Search over biaxial strain in its plane for the band gap of SnBiSbTe4 (single layer)

SnBiSbTe4 (single layer), band gap. Want 0.727 eV, within 0.010 eV. Will scan biaxial strain in its plane. PBE calculations in GPAW. The available settings are -1.5, 0, +1.5 and +3 %. Nothing in between can be run.

At 0 % the value is 0.692 eV. Too low. Probe at +3 % to find the direction. It gives 0.472 eV. Direction was wrong. Other side, −1.5 %, gives 0.733 eV. This is within the tolerance of the target. The search ends.